Which strain along the line at right angles to a shortest lattice vector under uniaxial stress brings the minimum direct gap of BNO2 (single layer) to 3.14 eV, within 0.01 eV? PBE0@PBE calculations in GPAW 26.7.0 are made at several settings to find out. Geometries were taken from a prior relaxation with PBEsol. The available settings are limited to -1, -0.5, 0, +0.5 and +1 %.

At +0.5 %, the first result is 3.21 eV.

Since the value is too high and its trend unknown, the next run goes to -0.5 % and gives 3.17 eV.

A straight line through the last two runs reaches the target at about -1.25 %. The nearest available setting, -1 %, gives 3.14 eV.

The target of 3.14 eV is met within the tolerance, and the search is complete.